**Finding the pressure that gives TaC (rock salt) a chosen lattice parameter a**

At which pressure does the lattice parameter a of TaC (rock salt) come to 4.438 Å, within 0.002 Å? Calculations with PBE in Quantum ESPRESSO 7.5 answer this. Runs are available only at the following settings: 0, 2.5, 5, 7.5 and 10 GPa.

A first run at 0 GPa yields 4.475 Å.

So far the result is too high. It is known that pressure usually shortens the lattice parameters, which points the search toward 2.5 GPa. That run gives 4.463 Å.

A straight line through the last two runs reaches the target at about 7.7 GPa. The nearest available setting is 7.5 GPa, which gives 4.442 Å.

The direction was right, but the step was too small. At 10 GPa, further along, the result is 4.432 Å.

Between 7.5 GPa and 10 GPa there is no available setting, and neither of them comes within the tolerance of the target. The target, 4.438 Å, still lies between their two results. The closer of the pair is 7.5 GPa, at 4.442 Å, and a straight-line estimate places the target at about 8.5 GPa.

Here is the full list of runs, kept in the order in which they were made.

```
pressure (GPa),a (Å)
0,4.475
2.5,4.463
7.5,4.442
10,4.432
```